The question to be answered is at which strain along [001] under uniaxial stress the mean nearest-neighbour distance of Zr2SiPbO8 (I-4m2) reaches 1.888 Å, within 0.001 Å. It is answered by calculations with PET-MAD-S 1.6 in UPET 0.3.1. Calculations can be carried out at the following settings only: 0, +0.8, +1.6 and +2.4 %.

A first run is made at +0.8 %, and a value of 1.882 Å is obtained.

It is known that stretching a crystal usually moves its atoms apart. With the current value too low, the setting is therefore moved to +2.4 %, and 1.888 Å is obtained.

This is within the tolerance, and the search is ended.